## Target Young's modulus among crystals of space group P3m1

Which of 11 crystals of space group P3m1 has a Young's modulus of 59.99 GPa, within 4.00 GPa? Candidates are calculated one at a time with PET-OMAD-S in UPET. Previous calculations give the mean nearest-neighbour distance of all candidates. They are shown in the following table.

```
candidate    mean nearest-neighbour distance (Å)
MgHg3Se2S2                                2.5540
ZrHfN2                                    2.2521
Ga3InAsP3                                 2.3948
Mg2Zn3Hg3S8                               2.3999
GeSn2Pb                                   2.7272
Al2BAs3                                   2.2654
Si5Ge3PbC3                                2.0730
MgZn2Se3                                  2.4570
InCuAu2Bi                                 2.7381
AlGa2AsP2                                 2.3718
Al3Ga3Sb5As                               2.6047
```

We rely on a trend found in earlier results for crystals of space group P3m1. A larger mean nearest-neighbour distance there mostly comes with a lower Young's modulus. This trend informs which candidate to try. Starting with InCuAu2Bi, the result is 28.87 GPa. Since the value is too low, GeSn2Pb is taken next for its smaller mean nearest-neighbour distance of 2.7272 Å. The result is 38.16 GPa. This result is too low, so the next candidate should have a smaller mean nearest-neighbour distance. It is MgHg3Se2S2, with a mean nearest-neighbour distance of 2.5540 Å, and gives 33.41 GPa. The value for MgHg3Se2S2 went the wrong way. This shows that the mean nearest-neighbour distance is not the only factor. Since the value is too low, MgZn2Se3 is taken next for its smaller mean nearest-neighbour distance of 2.4570 Å. The result is 57.56 GPa. The crystal therefore meets the target. No further candidates were examined.